# Searching among crystals that contain gallium for a target minimum direct gap

Which of the 8 crystals that contain gallium reaches a minimum direct gap of 3.3 eV, within 0.1 eV? The candidates are calculated in turn with LDA, using CP2K 2026.2. Before the present calculations, all structures were relaxed with PBEsol. Each candidate's mean atomic mass is available beforehand and is shown in the table.

| candidate | structure | mean atomic mass (u) |
|---|---|---|
| YAl2Ga3N6 | P3m1 | 36 |
| YAl2GaN4 | P-42m | 34 |
| AlGaO3 | R3c | 29 |
| Ga5InP6 | Pmm2 | 54 |
| Ga3InN4 | P-4m2 | 48 |
| Al3GaO6 | Pm | 25 |
| Ga2InAsP2 | Imm2 | 65 |
| Ga4InBN6 | P3m1 | 41 |

The choice is guided by earlier results for crystals that contain gallium, which show that those with a higher mean atomic mass mostly have a smaller minimum direct gap.

The calculation for Ga2InAsP2, the first candidate, yields 0.5 eV.

Since the value lies below the target, YAl2GaN4 follows, with its lower mean atomic mass of 34 u. It yields 2.6 eV.

This is too low, so a crystal with a lower mean atomic mass is chosen next: Al3GaO6, with a mean atomic mass of 25 u. It gives 3.3 eV.

This crystal is therefore the one that was sought, and the search ends here.